Share of In replaced by Al as a means to set the maximum zone-centre vibration frequency of MgIn4CdS8 (F-43m)

This section finds the share of In replaced by Al at which MgIn4CdS8 (F-43m) has a maximum zone-centre vibration frequency of 384 cm⁻¹, within 3 cm⁻¹. The runs use PET-OMAD-S in UPET. Runs are available only at 25, 50, 75 and 100 %.

The first setting is 75 %. It gives 400 cm⁻¹.

This is too high. One run does not show which way to go. So a second run is made at 100 %. It gives 423 cm⁻¹.

A linear estimate from the last two runs puts the target near 58 %. The closest available setting is 50 %, which gives 384 cm⁻¹.

This is within the tolerance. The search ends here.

Every run described so far appears in the table below, in the order in which it was done.

```
share replaced (%)  max. vibration at Γ (cm⁻¹)
75                                         400
100                                        423
50                                         384
```